## The Fermi velocity across crystals that contain molybdenum and a match to the target

My goal was to find, among 8 crystals that contain molybdenum, one whose Fermi velocity comes to 7.597 ×10⁵ m/s within 0.200 ×10⁵ m/s. I ran RPBE calculations in PySCF for one candidate at a time. Before these calculations I had relaxed the crystal structures with PBEsol.

For guidance I used the known mean atomic mass of each candidate, given in this table.

| candidate | structure | mean atomic mass (u) |
|---|---|---|
| TaNbMo2 | Cmm2 | 116 |
| TaWMo2 | Cmm2 | 139 |
| GaMoAs | I4mm | 80 |
| ZrMoN2 | P4/mmm | 54 |
| TaW2Mo | P2/m | 161 |
| RuMoN2 | P4/mmm | 56 |
| TiMoN2 | P4/mmm | 43 |
| TaMo2 | Fmmm | 124 |

I chose with one rule in mind: for crystals that contain molybdenum, earlier results show the mean atomic mass and the Fermi velocity mostly rise together, so a higher mean atomic mass points to a higher Fermi velocity.

The first candidate was TaWMo2. Its Fermi velocity is 7.090 ×10⁵ m/s. That was too low. I tried TaW2Mo next, with a mean atomic mass of 161 u, which is higher, and found 7.623 ×10⁵ m/s. So this is the crystal I was looking for, and I stopped after two runs.